Runs with PBEsol in GPAW 26.7.0 are used to find the biaxial strain in the (0001) plane at which NbCr2AlSe6 (R3) reaches a volume per atom of 19.57 Å³. A deviation of up to 0.02 Å³ is accepted. Calculations are available only at -0.75, 0, +0.75 and +1.5 %.

Run 1 is at +0.75 % and gives 19.72 Å³.

A result that is too high calls for a change of setting. The change is chosen because stretching a crystal usually gives it more volume. −0.75 % is taken next. It yields 19.44 Å³.

A straight line through the last two runs reaches the target at about −0.05 %. The nearest available setting is 0 %. It gives 19.58 Å³.

The tolerance is met. The search took three runs in total.